### Finding the biaxial strain in the (100) plane that gives MoP2 (Cmc2_1) a wanted in-plane stress

The task: find the biaxial strain in the (100) plane at which MoP2 (Cmc2_1) has an in-plane stress of −7.5 GPa, to within 0.7 GPa. Each run is a PET-MAD-S 1.6 calculation in UPET. Only the settings -2, -1, +1 and +2 % are available for runs.

A first run at +2 % gives 5.9 GPa. So far the result is too high. We know that more stretching needs more tensile stress, so we move to +1 % and get 3.2 GPa.

Draw a straight line through the last two results: it hits the target near −3.0 %. The nearest setting we can use is −2 %, and it gives −7.8 GPa. That is close enough to the target of −7.5 GPa, and we are done after three runs.